Finding the pressure that gives Co2Ni2Pd (R-3m) the wanted volume per atom

In this exercise, the pressure is varied until the volume per atom of Co2Ni2Pd (R-3m) lies within 0.04 Å³ of 10.99 Å³. The volume per atom is calculated with PBEsol in Quantum ESPRESSO. For this exercise, the available settings are limited to 0, 5, 10 and 20 GPa.

We start at 0 GPa and obtain 11.44 Å³.

So far the result is too high, and it is known that pressure lowers the volume per atom. The search therefore continues with 10 GPa and obtains 10.98 Å³.

With this, the result is within the tolerance and we stop after two runs.